**Search over pressure for the volume per atom of Si7Sn9 (P3m1)**

This section finds, by r2SCAN calculations in VASP 6.6.1, the pressure at which the volume per atom of Si7Sn9 (P3m1) comes within 0.100 Å³ of 28.091 Å³. Calculations are available only at 0, 2, 4 and 6 GPa.

Run 1: 4 GPa, result 26.395 Å³.

It is known that pressure lowers the volume per atom. As the value so far is too low, the search continued with 0 GPa. The result was 28.084 Å³. This satisfies the tolerance for the target value 28.091 Å³, and the search ends after two runs.